The aim is to find, among 12 films that contain zinc, a crystal whose surface energy is 0.263 J/m² within 0.020 J/m². We use CHGNet 0.3.0 in the chgnet package and calculate one candidate at a time. Here are the mean nearest-neighbour distances of the candidates, from calculations done before.

```
candidate          crystal structure    film  mean nearest-neighbour distance (Å)
ZnS(11-20)                  wurtzite   7.7 Å                                 2.30
Zn2SeS(11-20)                    R3m   5.8 Å                                 2.34
Zn3SeS2(010)                    Imm2  11.6 Å                                 2.34
MgZnSe2(110)                  P4/mmm   8.2 Å                                 2.63
MgZn3O4(010)                    Amm2  11.9 Å                                 1.93
ZnSe(10-10)                 wurtzite  10.5 Å                                 2.43
Sr2ZnWO6(010)                 P2_1/c   5.6 Å                                 1.96
Y2ZnNiO6(11-20)                  R-3   8.1 Å                                 1.97
Ca2Zn2SeS3(11-20)               P3m1  10.4 Å                                 2.47
ZnCdO2(11-20)                    R3m   6.9 Å                                 1.99
Zn2CdS3(100)                   I-4m2   7.9 Å                                 2.35
Mg3ZnCd2Te6(010)                  Cm   6.8 Å                                 2.71
```

Earlier results for films that contain zinc show that those with a larger mean nearest-neighbour distance mostly have a lower surface energy. This guides the choice of candidates.

1. The first candidate is MgZn3O4(010), and its surface energy comes out as 2.103 J/m².
2. The result is above the target. Next is MgZnSe2(110), with a larger mean nearest-neighbour distance of 2.63 Å, which gives 0.155 J/m².
3. Since the value is too low, we move to Ca2Zn2SeS3(11-20), which has a smaller mean nearest-neighbour distance (2.47 Å). The result is 0.269 J/m².

This is the crystal we were after, which ends the search after three runs.